The goal is to find the biaxial strain in the (001) plane that gives TiO2 (P4_2/mnm) a density of 4.129 g/cm³, within 0.010 g/cm³. Calculations with PBEsol in Quantum ESPRESSO 7.5 are used for this. The set of possible settings is -1.2, 0, +1.2 and +2.4 %, and no others can be run.

The first run, at 0 %, gives 4.274 g/cm³. So far the result is too high. Since stretching a crystal usually lowers its density, the next setting should be +1.2 %. The run with +1.2 % gives 4.204 g/cm³.

A linear estimate from the last two runs puts the target near +2.5 %. The closest setting I can use is +2.4 %. The result there is 4.133 g/cm³. This result is within the tolerance of the target. The search ends here.